**The biaxial strain in the (001) plane at which In7Sb3As3P (Imm2) reaches the wanted volume per atom**

You wanted to know what biaxial strain in the (001) plane brings the volume per atom of In7Sb3As3P (Imm2) to 31.677 Å³, give or take 0.050 Å³. I ran PBE calculations in VASP 6.6.1 to find out. The calculations can only be run at -3, -2, -1 and 0 %.

The first run, at 0 %, gave 31.992 Å³.

Because stretching a crystal usually gives it more volume, a value that is too high tells you which side of the range to search. I therefore went to −2 % and got 31.375 Å³.

A linear estimate from the last two points puts the target at roughly −1.0 %, so the next run was at −1 %, the closest available setting, giving 31.696 Å³.

That falls within the tolerance, so no further runs were needed.